## Finding the biaxial strain in the (0001) plane that gives AlGa2As3 (P3m1) a desired density

This section seeks the biaxial strain in the (0001) plane at which AlGa2As3 (P3m1) attains a density of 4.56 g/cm³, to within 0.02 g/cm³, using PBEsol as implemented in SIESTA. Calculations are available only at -1.5, 0, +1.5 and +3 %, so the answer can be given only in terms of these settings.

At 0 %, the initial run produces 4.66 g/cm³. The value obtained so far is too high, and since stretching a crystal usually lowers its density, the next run was placed at +1.5 %, which gave 4.56 g/cm³. This falls within the tolerance around the target of 4.56 g/cm³, so the search closes after two runs.